## Screening crystals that contain barium for a given elastic constant C12

The task is to find an elastic constant C12 of 74.50 GPa, within 2.00 GPa, among 10 crystals that contain barium. Candidates are calculated one at a time using SevenNet-l3i5 in SevenNet. Earlier calculations already provide the mean nearest-neighbour distance for every candidate, listed here.

```
candidate	mean nearest-neighbour distance (Å)
Ba3ZrSn2O9 (P-3m1)	2.27
Ba2CeNbO6 (P4/mmm)	2.27
BaSrZr2O6 (P4/mmm)	2.28
BaSrZr2O6 (Fm-3m)	2.29
Ba3HfSn2O9 (P-3m1)	2.26
Ba3HfSn2O9 (P4/mmm)	2.27
BaCaRu2O6 (P4/mmm)	2.14
Ba2NbInO6 (P4/mmm)	2.22
Ba2CoNiTe4 (P4mm)	2.79
BaCaTi2O6 (P4mm)	2.05
```

Candidates are chosen using a trend seen in earlier results for crystals that contain barium. Those with a larger mean nearest-neighbour distance mostly show a lower elastic constant C12. The calculation for BaCaRu2O6, the first candidate, yields an elastic constant C12 of 132.18 GPa. This is too high, so the next candidate has a larger mean nearest-neighbour distance: Ba2CoNiTe4, with 2.79 Å. It gives 34.34 GPa. Too low. The next choice is BaSrZr2O6 (Fm-3m), whose mean nearest-neighbour distance of 2.29 Å is smaller, and its result is 75.69 GPa. With this, the crystal that was looked for is found.